We looked for the share of In replaced by Ga that brings the density of InTe (I4/mcm) to 5.756 g/cm³, with a tolerance of 0.010 g/cm³, using PBE in GPAW. Our choice was restricted to the settings we could actually run, which were 0, 25, 50, 75 and 100 %.

The first run, at 75 %, gives 5.843 g/cm³. The value is above the target, but from a single run we do not know in which direction to move. A second run at 25 % gives 5.994 g/cm³. The direction was wrong. On the other side, at 100 %, the result is 5.758 g/cm³. This is close enough to 5.756 g/cm³, and we are done after three runs.

All of the runs described so far are summarised in the table below, in the order in which they were made.

```json
[
  {"share replaced (%)": 75, "density (g/cm³)": 5.843},
  {"share replaced (%)": 25, "density (g/cm³)": 5.994},
  {"share replaced (%)": 100, "density (g/cm³)": 5.758}
]
```